### Which of the films that contain molybdenum has the required density of states near the Fermi level

Given 12 films that contain molybdenum, we look for one whose density of states near the Fermi level equals 0.68 states/eV per atom within 0.02 states/eV per atom, calculating candidates one by one with PBE in VASP.

For each candidate, the mean nearest-neighbour distance from earlier calculations is:

| candidate | crystal structure | film | mean nearest-neighbour distance (Å) |
|---|---|---|---|
| TiMoC(11-20) | P3m1 | 6.0 Å | 2.05 |
| TiMo2(010) | Fmmm | 9.1 Å | 2.69 |
| W4Mo(010) | Fmmm | 4.5 Å | 2.60 |
| VPt4Mo(100) | C2/m | 8.4 Å | 2.70 |
| W2Mo5(110) | C2/m | 4.3 Å | 2.49 |
| FeNiPtMo(110) | P4mm | 3.8 Å | 2.45 |
| WMoC(001) | P2_1/c | 12.2 Å | 2.09 |
| GaMoSi(0001) | P3_212 | 11.0 Å | 2.57 |
| ZrMoN2(11-20) | P-6m2 | 9.0 Å | 2.12 |
| W2MoSi6(100) | C2/m | 3.9 Å | 2.52 |
| WMoSi3Ge(110) | P4mm | 9.2 Å | 2.55 |
| CoMo2S4(100) | C2/m | 11.3 Å | 2.28 |

Among films that contain molybdenum, a larger mean nearest-neighbour distance mostly goes with a higher density of states near the Fermi level, according to earlier results. The search uses this rule.

The first run concerns TiMo2(010) and gives 1.10 states/eV per atom. This result is too high. A crystal with a smaller mean nearest-neighbour distance is tried next. That is FeNiPtMo(110), with a mean nearest-neighbour distance of 2.45 Å. It gives 0.97 states/eV per atom. The result exceeds the target. We therefore choose ZrMoN2(11-20), whose mean nearest-neighbour distance is smaller (2.12 Å), and obtain 0.67 states/eV per atom. This is the required crystal. The search took three runs.